# A target minimum optical phonon frequency among crystals that contain indium

Which of 13 crystals that contain indium has a minimum optical phonon frequency of 74 cm⁻¹, within 2 cm⁻¹? We calculate the minimum optical phonon frequency for one candidate at a time, with PET-MAD-S 1.6 in UPET.

Earlier work gives us the bulk modulus for all candidates. The table collects them.

```
candidate          bulk modulus (GPa)
GaInO3 (P6_3/mmc)              191.56
AlGa3In4SbN7 (Pm)              135.12
InAgCl2 (R-3m)                  32.61
InBBiAs (R3m)                   59.14
In2TeSe (R-3m)                  45.57
In4SbP2N (Cm)                   68.05
InAg9SnBi (P3m1)                71.48
In3P2N (P3m1)                   79.59
Al5In2As7 (I-4m2)               64.64
GaIn2As3 (Imm2)                 57.10
MgIn2As (Cm)                    42.99
InBSbP (P3m1)                   77.17
AlGa2InSb4 (P3m1)               47.23
```

The choice follows a trend from earlier results for crystals that contain indium: a higher bulk modulus mostly comes with a higher minimum optical phonon frequency.

1. The first candidate is Al5In2As7. Its minimum optical phonon frequency comes out as 44 cm⁻¹.
2. We need a higher value, so we move to a higher bulk modulus. AlGa3In4SbN7 has 135.12 GPa and gives 64 cm⁻¹.
3. This is too low. So we pick a crystal with a higher bulk modulus: GaInO3, with 191.56 GPa. It gives 88 cm⁻¹.

We stop the search after three runs. The results and the rule behind the search say that the wanted crystal should have a bulk modulus between 135.12 GPa and 191.56 GPa. None of the untried candidates lies there. Among the crystals tried, AlGa3In4SbN7 comes closest, at 64 cm⁻¹.